## Adjusting biaxial strain in the (110) plane to reach a chosen density in OsO2 (rutile)

Using the unnamed code with r2SCAN, the search determines the biaxial strain in the (110) plane at which the density of OsO2 (rutile) equals 12.15 g/cm³, within a tolerance of 0.04 g/cm³. The available settings are -4.5, -3, -1.5 and 0 %, and runs at any other setting are not possible.

Starting at -1.5 %, the workflow obtains 11.86 g/cm³.

The value obtained so far is too low. Because stretching a crystal usually lowers its density, the search moves to -4.5 %, which gives 12.41 g/cm³.

From the last two points, a linear estimate places the target at roughly -3.1 %. The run at -3 %, the closest setting on offer, returns 12.13 g/cm³.

With this, the target of 12.15 g/cm³ is met within the tolerance, and no further runs are needed.